## Screening crystals of three elements by minimum direct gap

Among 10 crystals of three elements, we look for one with a minimum direct gap of 1.80 eV, to within 0.20 eV. Each candidate is calculated in turn with HSE06@PBE, using GPAW. The structures used here were not relaxed with the same method. They had been relaxed earlier with LDA. The table below lists the known mean atomic mass of each candidate.

| candidate | structure | mean atomic mass (u) |
|---|---|---|
| ZrSi5N8 | I-4 | 25 |
| Mg5ZnO6 | P-3m1 | 24 |
| Ga6As5P | P3m1 | 69 |
| CdPbS2 | P-4m2 | 96 |
| Sr3Mo2O9 | R-3c | 43 |
| Al3As2P | P3m1 | 44 |
| In4AsP3 | Pmm2 | 78 |
| In2IBr | Cm | 109 |
| NaGaF4 | R-3m | 28 |
| Cd2TeSe | P3m1 | 108 |

For crystals of three elements, earlier results suggest that where the mean atomic mass is higher, the minimum direct gap is mostly smaller. That points us toward the next candidate. Our first choice is Mg5ZnO6. The result is 5.68 eV. Too high. The next candidate, In4AsP3, has a higher mean atomic mass of 78 u and gives 1.18 eV. If we draw a straight line through the last two results, the target falls at a mean atomic mass of roughly 71 u. The closest candidate left is Ga6As5P, at 69 u, which yields 1.67 eV. That matches the target of 1.80 eV, so this crystal is the one sought.